### Selecting one of the crystals of space group P-6m2 by maximum zone-centre phonon frequency without LO shift

This section searches 11 crystals of space group P-6m2 for one with a maximum zone-centre phonon frequency without LO shift of 625.3 cm⁻¹ within 20.0 cm⁻¹. Each candidate's maximum zone-centre phonon frequency without LO shift is calculated in turn with PET-OMat-S, using UPET 0.3.1.

Earlier calculations give the following values of bulk modulus for the candidates.

```
candidate   bulk modulus (GPa)
Hf2Nb3N5                   283
KHfAsCl2                    37
Cr3Fe3Ge2                  135
TaV5N6                     345
Ti4ZnSiC2                  136
AlGaIn2O6                  174
ScIn3C3                     80
Ta2W3CN4                   335
NbMo2CN2                   339
NaLaNi4Si2                  69
Zr3Hf2Pb                    93
```

Previous results show a tendency, within crystals of space group P-6m2, for a higher bulk modulus to go with a higher maximum zone-centre phonon frequency without LO shift. This informs the order in which candidates are examined.

A first calculation, for Cr3Fe3Ge2, returns 299.6 cm⁻¹.

This is too low, so a crystal with a higher bulk modulus comes next: Ta2W3CN4, whose bulk modulus is 335 GPa. It gives 703.0 cm⁻¹.

Drawing a straight line through the two latest results gives a bulk modulus of about 296 GPa. Hf2Nb3N5, with 283 GPa, is the nearest of those remaining and gives 627.6 cm⁻¹.

This crystal is therefore the one being looked for.